Calculations with PBE in VASP were run for InTlBrCl (P4mm) to find the share of Cl replaced by I giving a volume per atom of 31.450 Å³, within 0.200 Å³. Only the settings 0, 25, 50, 75 and 100 % were accessible to the calculations.

Starting at 100 %, the calculation returned 36.275 Å³. The opening run sat at one end of the range of settings, and its result was too high. That left settings on one side only, and the run at 75 % that followed gave 35.640 Å³. The last step went the right way but not far enough, so the next run was made further on, at 25 %. It gave 33.175 Å³. The change was in the right direction but too small, so we went on to 0 % and obtained 31.515 Å³. The value fell within the tolerance around the target of 31.450 Å³, which ended the search.